The search looks among 13 crystals that contain bromine for one with an effective hole mass of 0.29 mₑ, within 0.04 mₑ. Candidates are calculated one by one with PBEsol in VASP.

The following values of band gap come from earlier calculations on the candidates.

\begin{tabular}{lrr}
\hline
candidate & structure & band gap (eV) \\
\hline
AgBi2S3Br & P2\_1/m & 0.6 \\
Rb2SnPbIBr5 & Pmmm & 0.6 \\
Rb3Ge3I6BrCl2 & Cm & 0.5 \\
ZrZnBr6 & R-3 & 1.8 \\
Ca4IBr7 & Cm & 3.9 \\
In2PBr & Pmn2\_1 & 0.8 \\
Li2Ag2BrCl3 & R3m & 2.3 \\
Li5BrCl4 & I4/mmm & 5.7 \\
Cs3I2Br & P4/mmm & 3.8 \\
Cs2Pb2BrCl5 & Cmmm & 1.9 \\
K2SI3Br3 & R3m & 0.5 \\
CsKAgBiI5Br & Imm2 & 0.7 \\
Cu4BrCl3 & P-43m & 0.5 \\
\hline
\end{tabular}

Earlier data on crystals that contain bromine show that the effective hole mass is mostly larger where the band gap is larger. This holds for crystals that contain bromine and directs the search.

For Rb2SnPbIBr5, the first candidate, the effective hole mass comes out as 0.07 mₑ.

The target lies above this value, so ZrZnBr6, at a larger band gap of 1.8 eV, is calculated next: 0.67 mₑ.

A straight line through the last two points suggests a band gap of about 1.0 eV, so In2PBr, with 0.8 eV, is next. It gives 0.39 mₑ.

With the value too high, the next candidate is CsKAgBiI5Br, with a smaller band gap (0.7 eV). It yields 0.31 mₑ.

This is the crystal sought. The search took four runs.